The question now is at which share of Se replaced by S the formation energy of MgCd4HgSe6 (Cm) reaches −0.783 eV/atom, to within 0.003 eV/atom. I answer it with r2SCAN calculations in VASP. Runs are possible at 0, 33.3, 50, 83.3 and 100 %, and at no other settings.

My first calculation is at 50 %. It gives −0.800 eV/atom. So far the result is too low, but one point alone does not show the direction. At 83.3 % I obtain −0.822 eV/atom.

A straight line through the last two runs reaches the target at about 24 %. The nearest setting available is 33.3 %, which gives −0.789 eV/atom. Right direction, too small a step. Moving on to 0 %, I find −0.782 eV/atom. This is close enough to the target of −0.783 eV/atom, and the search ends after four runs.